**Status of the search among crystals of three elements for a wanted minimum direct gap**

The task is to find, among 15 crystals of three elements, a crystal whose minimum direct gap is 3.55 eV to within 0.10 eV. Each candidate is calculated separately using VASP with PBEsol. I start from earlier calculations, which give the formation energy for every candidate:

\begin{tabular}{lr}
\hline
candidate & formation energy (eV/atom) \\
\hline
HfTiO4 (C2) & -3.3825 \\
Al5Ga3N8 (P1) & -1.1817 \\
K2TiCl6 (Fm-3m) & -1.8446 \\
AlGa2N3 (I-4m2) & -0.9116 \\
YAlO3 (I4/mcm) & -3.4261 \\
Zr3SiO8 (P-43m) & -3.3774 \\
Mg3Cd5O8 (Pm) & -1.6398 \\
Cs2NiF6 (Fm-3m) & -2.2486 \\
YTaO4 (I4\_1/amd) & -3.2213 \\
ScBSe3 (R-3c) & -0.7615 \\
CdHgS2 (Cm) & -0.3935 \\
Sc2Pb2Te5 (Cm) & -0.7575 \\
MgHg4S5 (I-4) & -0.4169 \\
ZrGe3O8 (Pmmm) & -2.1275 \\
ZrTi3O8 (P1) & -3.2283 \\
\hline
\end{tabular}

Earlier results for crystals of three elements show that those with a higher formation energy mostly have a smaller minimum direct gap, and I used this to guide my choice. The first candidate is ScBSe3, with a minimum direct gap of 1.43 eV. The value is too low. So the next pick is Cs2NiF6, whose formation energy is lower, at -2.2486 eV/atom. It gives 1.78 eV. Since the result is too low, I moved to YAlO3, whose formation energy is lower at -3.4261 eV/atom. The result is 3.62 eV. This is the crystal I was looking for, so the search ends after three runs.